Solution: picking one of the crystals of space group Imm2 with a set band gap

Question: which of the 12 crystals of space group Imm2 reaches a band gap of 1.46 eV, within 0.07 eV? It is answered by calculating one candidate at a time with PBE in GPAW. The crystal structures were relaxed beforehand with another method, PBEsol.

Already available for every candidate is its mean atomic mass:

```
candidate   mean atomic mass (u)
MgZn2S3                       42
Al2Ga3As5                     64
Si5Ge4C                       44
In2Se3                        93
BaSn2PbO6                     68
AlGaInAs3                     73
Cu2GeSe3                      73
Hf3Si3N8                      52
SiGeSn2O8                     39
MgZn2Te3                      90
Cd2SnTeSe2                   105
In5As2P3                      82
```

For crystals of space group Imm2, earlier results suggest that a higher mean atomic mass mostly comes with a smaller band gap. The candidates are picked with this in mind.

The first candidate is AlGaInAs3, with a band gap of 0.55 eV. That is too low, so a crystal with a lower mean atomic mass comes next: Hf3Si3N8, with a mean atomic mass of 52 u. It gives 1.47 eV. Here the crystal meets the target of 1.46 eV, and no further candidates need checking.